**Searching point defects in crystals that contain titanium for a desired change in volume per atom**

We searched 13 point defects in crystals that contain titanium for a change in volume per atom of 3.59 % (within 0.20 %). The change in volume per atom of each candidate was computed in turn with r2SCAN+D3(BJ) in VASP. The distance to the site's neighbours of each candidate is known from earlier calculations and is listed below.

| candidate | crystal structure | defect | mean distance to neighbours (Å) |
|---|---|---|---|
| TiSn2Se6 | P-3m1 | As-doped, cell of 36 atoms | 2.7077 |
| HfTi4Se7S3 | P3m1 | 16.7% P | 2.4634 |
| Hf2TiTe2Se4 | P3m1 | 25% Br | 2.7641 |
| TiSnS4 | P-3m1 | V-doped, cell of 24 atoms | 2.4187 |
| HfTiS4 | P-3m1 | Nb-doped, cell of 24 atoms | 2.4793 |
| TiMoSe2S2 | P3m1 | 12.5% As | 2.5274 |
| ZrTiSe2S2 | P3m1 | Br-doped, cell of 24 atoms | 2.7068 |
| Hf2TiS6 | P-3m1 | 12.5% In | 2.5908 |
| TiSn2Se3S3 | P3m1 | 25% Bi | 2.7559 |
| ZrHfTi2Se8 | P3m1 | 12.5% P | 2.4732 |
| Zr2TiVS8 | P-3m1 | Se-doped, cell of 36 atoms | 2.5741 |
| TiSn2Se2S4 | P3m1 | 25% Al | 2.5146 |
| HfTiTe2Se2 | P3m1 | Sn-doped, cell of 24 atoms | 2.8119 |

Earlier results for point defects in crystals that contain titanium show that those with a larger distance to the site's neighbours mostly have a larger change in volume per atom, and we use this to guide the choice among them.

Calculating Hf2TiS6 with 12.5% In first, we find a change in volume per atom of -0.48 %. The result falls short of the target, which points to a larger distance to the site's neighbours. We therefore take Sn-doped HfTiTe2Se2 (2.8119 Å) and obtain 3.50 %. This is within the tolerance of the target value, so this crystal is the one we were looking for, found after two runs.